The search concerns ZnTe (zinc blende): which thickness of a film with (110) faces gives a minimum direct gap of 1.72 eV, within 0.04 eV? It is carried out with optB86b-vdW in VASP. A separate r2SCAN relaxation preceded these calculations. No settings other than 4.3, 8.6, 12.8 and 17.1 Å are available for runs.

First, 12.8 Å is tried, giving 1.55 eV.
The value is too low, and the direction to go is not yet clear. A second run at 17.1 Å gives 1.45 eV.
The last step went the wrong way. On the other side, 8.6 Å gives 1.74 eV.
This is within the tolerance of the target, and the search ends.

All runs described above are listed below in the order in which they were made.

| thickness (Å) | minimum direct gap (eV) |
|---|---|
| 12.8 | 1.55 |
| 17.1 | 1.45 |
| 8.6 | 1.74 |